# Search among crystals of space group P3m1 that contain selenium for a crystal with the wanted bulk modulus

This search goes through 11 crystals of space group P3m1 that contain selenium one at a time, calculating the bulk modulus with PET-OMat-S in UPET, until one reaches 38.0 GPa within 1.0 GPa. From earlier work, the mean nearest-neighbour distance of each candidate is as follows.

| candidate | mean nearest-neighbour distance (Å) |
|---|---|
| CsNaNbSe2 | 2.891 |
| GeSn2Te2Se | 2.936 |
| BeCdHgSe3 | 2.464 |
| CdHgSeS | 2.622 |
| Zn3HgSeS3 | 2.405 |
| Zn2Be2Te2SeS | 2.395 |
| Mg6Cd2Se3S5 | 2.508 |
| Mg4Se3S | 2.542 |
| Cd5HgTeSe5 | 2.706 |
| CuHgSeS | 2.416 |
| Zn2Hg2SeS3 | 2.445 |

For crystals of space group P3m1 that contain selenium, earlier data show a lower bulk modulus mostly accompanying a larger mean nearest-neighbour distance. That trend informs which candidate comes next.

Starting with Zn2Hg2SeS3: 53.6 GPa. Above target, hence a candidate with a larger mean nearest-neighbour distance: Cd5HgTeSe5, with 2.706 Å, giving 41.3 GPa. Since that is too high, CsNaNbSe2 is run next for its larger mean nearest-neighbour distance (2.891 Å). It gives 23.9 GPa. No match found over three runs. The search rule, taken with the results to date, points to a mean nearest-neighbour distance between 2.706 Å and 2.891 Å for the crystal we are after. None of the candidates not yet tried lies in that interval. The closest was Cd5HgTeSe5, at 41.3 GPa.